Calculations at the HSE06 level in the unnamed plane-wave code are used here to find at which biaxial strain in the (001) plane the band gap of LiGaSeS (I2_12_12_1) equals 3.614 eV, within 0.004 eV. At present, the calculations can be carried out at -1.5, -0.75, 0, +0.75 and +1.5 % only.

The search begins at -0.75 %, which gives 3.683 eV.

As the value is above the target and the direction is not yet known, a run at +0.75 % follows. The result is 3.638 eV.

Following a linear estimate from the last two results, the target lies near +1.55 %, so the next run is at +1.5 %. It gives 3.617 eV.

Here the result falls within the tolerance around the target 3.614 eV, and the search ends.